### Target transverse strain for Mg2PN3 (Cmc2_1): scan of strain along [010] under uniaxial stress

Calculations with PBEsol in VASP 6.6.1 determine the strain along [010] under uniaxial stress that brings the transverse strain of Mg2PN3 (Cmc2_1) to −0.8 % within 0.1 %. Calculations can be run at -2.4, -1.2, +1.2 and +2.4 % and at no other settings.

Starting at +1.2 %, the result is −0.4 %. +2.4 % comes next, because the value is too high and a crystal that is stretched in one direction usually shrinks across it. It yields −0.8 %. That matches −0.8 % within tolerance, and the search stops here, after two runs.